Here the question is which of 11 crystals of space group P-6m2 that contain sulfur reaches a density of 8.4 g/cm³, within 0.2 g/cm³. We answer it by calculating one candidate after another with PET-MAD-S 1.6+D3(BJ) in UPET.

Each candidate's mean atomic mass is known in advance, as the following table shows.

<table>
<tr><th>candidate</th><th>mean atomic mass (u)</th></tr>
<tr><td>WMoSe2S2</td><td>83.6</td></tr>
<tr><td>In2SeS</td><td>85.2</td></tr>
<tr><td>BeAl2P2S</td><td>26.2</td></tr>
<tr><td>MgPbSeS</td><td>85.6</td></tr>
<tr><td>La2Se2S</td><td>93.6</td></tr>
<tr><td>AlGaIn2S6</td><td>51.9</td></tr>
<tr><td>WSeS</td><td>98.3</td></tr>
<tr><td>Ga2SeS</td><td>62.6</td></tr>
<tr><td>Al4Se3S</td><td>47.1</td></tr>
<tr><td>GaInSeS</td><td>73.9</td></tr>
<tr><td>MoSeS</td><td>69.0</td></tr>
</table>

Earlier results indicate that, within crystals of space group P-6m2 that contain sulfur, the density is mostly higher where the mean atomic mass is higher. This trend guides the selection. The first candidate is La2Se2S, and its density is 4.5 g/cm³. The result falls short of the target. We turn to a crystal with a higher mean atomic mass, WSeS with 98.3 u, and obtain 8.5 g/cm³. With this result, the search has found the crystal it looks for.